The Fermi velocity of LaCu2 (P6/mmm) should come to 5.430 ×10⁵ m/s (tolerance 0.007 ×10⁵ m/s). The pressure is varied, and each setting is calculated with PBE in Elk. Structures used here were first relaxed at the PBEsol level. Runs can be done only at 0, 1.5, 3, 4.5 and 6 GPa.

The first setting tried is 6 GPa, which gives 5.297 ×10⁵ m/s. Too low on the first run, which already used an extreme setting. The remaining choices all lie on one side. Trying 4.5 GPa: 5.340 ×10⁵ m/s.

Straight-line estimate: 1.4 GPa. The run at 1.5 GPa, nearest to it, yields 5.409 ×10⁵ m/s. On a linear estimate the target lies at about 0.6 GPa. The closest setting that can be run is 0 GPa: 5.429 ×10⁵ m/s. Target reached, and the search ends after four runs.

In the order they were carried out, the runs were as follows.

```
pressure (GPa)	mean Fermi velocity (×10⁵ m/s)
6	5.297
4.5	5.340
1.5	5.409
0	5.429
```